**Finding the biaxial strain in the (100) plane that gives Na2NiH4Se2O10 (P-1) a chosen density**

The goal is to find the biaxial strain in the (100) plane that gives Na2NiH4Se2O10 (P-1) a density of 3.372 g/cm³, within 0.008 g/cm³. Calculations with PBE in SIESTA are used for this. Results can be computed for -2, -1, 0, +1 and +2 %, but not for any other setting.

The first run, at 0 %, gives 3.354 g/cm³. So far the result is too low. Since stretching a crystal usually lowers its density, the next setting should be -2 %. The run with -2 % gives 3.435 g/cm³. The target lies between the results at -2 % and 0 %. So the next run is at -1 %, between them. It gives 3.393 g/cm³. Between -1 % and 0 % there is no further setting. The target of 3.372 g/cm³ lies between their two results. Still, both are outside the tolerance. Of the two, 0 % comes closest with 3.354 g/cm³. A linear estimate gives about -0.5 % for the target.